**Finding the biaxial strain in the (0001) plane that gives In2SeS (P-3m1) a set band gap**

Using rVV10 in VASP 6.6.1, we searched for the biaxial strain in the (0001) plane giving a band gap of 0.517 eV for In2SeS (P-3m1), to within 0.010 eV. All structures had first been relaxed with PBE+D3(BJ). The search was limited to the settings for which runs were possible, namely -0.5, 0, +0.5 and +1 %.

The first run, at 0 %, gave 0.432 eV.
As the value was too low and the direction unclear, we made a second run at +0.5 %. The result was 0.346 eV.
From a straight line through the last two points, the target lay at about -0.49 %. The run at -0.5 %, the nearest setting, gave 0.518 eV.
It was within the tolerance, so the search stopped there.